### Setting the lattice parameter a of IrO2 (rutile) by pressure

Target: a lattice parameter a of 4.472 Å for IrO2 (rutile), to within 0.002 Å, by varying the pressure. Calculations were done with PBEsol in VASP. We can carry out calculations at 0, 2, 4 and 8 GPa, and at no other settings.

Starting at 0 GPa, we obtain 4.485 Å. So far the result is too high, and pressure usually shortens the lattice parameters. That points to 4 GPa, which gives 4.460 Å. A straight line through the last two runs reaches the target at about 2.1 GPa. The nearest available setting is 2 GPa, which gives 4.472 Å. That falls within the tolerance, which ends the search after three runs.